Here we ask which of 12 films with (100) faces comes within 0.100 eV of an ionisation energy of 7.903 eV. Calculations with r2SCAN in VASP are run for one candidate after another. The structures used here come from an earlier relaxation with PBE. Earlier calculations give us a starting point: the band gap of each candidate, shown in the table below.

| candidate | crystal structure | film | band gap (eV) |
|---|---|---|---|
| TiSiO4(100) | Pmn2_1 | 8.5 Å | 2.55 |
| Ga2O3(100) | C2/m | 18.2 Å | 2.60 |
| ZrO2(100) | P4_2/mnm | 12.3 Å | 4.17 |
| AgInTe2(100) | P-42_1m | 14.7 Å | 1.12 |
| In5Sb4As(100) | I-4m2 | 9.3 Å | 0.83 |
| Si3GeC2(100) | Imm2 | 6.5 Å | 0.50 |
| Si2C(100) | Imm2 | 9.7 Å | 0.66 |
| Ga2In3P5(100) | I-4m2 | 4.1 Å | 1.66 |
| MgGeO3(100) | C2/m | 11.6 Å | 2.25 |
| Zr2SiSnO8(100) | I-4m2 | 10.2 Å | 3.07 |
| VAlO4(100) | I-4m2 | 7.4 Å | 1.57 |
| Si3SO5(100) | – | 13 Å, S at the surface | 0.95 |

Earlier results for films with (100) faces show that those with a larger band gap mostly have a higher ionisation energy as well. We use this to guide the choice among the candidates.

1. Starting with Si3GeC2(100), we find an ionisation energy of 5.284 eV.
2. Too low. The next candidate should have a larger band gap, so we pick Ga2O3(100), with 2.60 eV, and get 7.394 eV.
3. A straight line through the last two results puts the target at a band gap of about 3.11 eV. Of the candidates left, Zr2SiSnO8(100) comes nearest (3.07 eV), and it gives 7.186 eV.
4. Here the rule of thumb did not hold, since Zr2SiSnO8(100) moved the result away from the target. The band gap is only part of the picture, and the search continues. We are too low, which points to a crystal with a larger band gap. With 4.17 eV, ZrO2(100) fits, and it gives 7.900 eV.

The search ends with ZrO2(100), whose result of 7.900 eV meets the target of 7.903 eV after four runs.